Out of 14 crystals that contain silver, which one comes to a mean nearest-neighbour distance of 2.4647 Å, within 0.0200 Å? We check the candidates one after another with PBEsol in the unnamed plane-wave code. The table below gives the mean atomic mass, which is known for all candidates:

| candidate | mean atomic mass (u) |
|---|---|
| NiCu2Ag (Cm) | 73.41 |
| NiCu4Ag2Pt (P4/mmm) | 90.46 |
| Ni2AgSi (Heusler) | 63.34 |
| AgSi4 (Fmmm) | 44.04 |
| InAg5 (R32) | 109.03 |
| Ag2Bi2SeS3 (R-3m) | 101.11 |
| Cu4Ag3Pt (R3m) | 96.61 |
| Ga2Cu3Ag (P3m1) | 72.99 |
| Ca3Ag3SbP2 (P-62m) | 69.73 |
| In3Ag3BiSb (Pmm2) | 124.85 |
| Ni3Ag3Sb2 (P4mm) | 92.90 |
| SrAgBiSe3 (P2_1/m) | 106.90 |
| Al6NiAg3 (P-3m1) | 54.42 |
| Na3AgO2 (R-3m) | 34.81 |

The choice is guided by a pattern seen earlier in crystals that contain silver. Those whose mean atomic mass is higher mostly have a larger mean nearest-neighbour distance. We start with In3Ag3BiSb, which comes out at 2.9103 Å. The result is above the target, so we turn to a crystal with a lower mean atomic mass, namely Ca3Ag3SbP2 (69.73 u), which gives 2.7852 Å. The value lies above the target. A crystal with a lower mean atomic mass should help, so Na3AgO2 (34.81 u) is next, giving 2.0819 Å. Drawing a straight line through the last two points suggests a mean atomic mass of roughly 53.82 u. The nearest remaining candidate is Al6NiAg3 (54.42 u), which gives 2.5346 Å. A linear estimate from the last two results points to a mean atomic mass near 51.39 u. Of those still untested, AgSi4 is closest at 44.04 u, and it comes out at 2.4053 Å. So the search closes without a find. To reach the target of 2.4647 Å, the guiding rule and the numbers gathered so far call for a mean atomic mass between 44.04 u and 54.42 u. None of the candidates left to try sits there, and the nearest value we saw was 2.4053 Å, for AgSi4.